**The minimum direct gap of Ba2LaSbO6 (C2/m) as a function of the pressure**

The aim of this part is to find the pressure at which the minimum direct gap of Ba2LaSbO6 (C2/m) reaches 6.15 eV, to within 0.03 eV, using HSE06@PBE calculations in GPAW. For the structures, I used geometries that had been relaxed earlier with PBEsol. Only the settings 0, 3, 6 and 12 GPa were available for the runs.

At 0 GPa, the first calculation gives 5.96 eV.

A value below the target was obtained in the first run, which used a setting at one end of the range. The search is therefore continued on the one remaining side, with 3 GPa. The result is 6.14 eV. Since this result lies within the tolerance, the search was complete after two runs.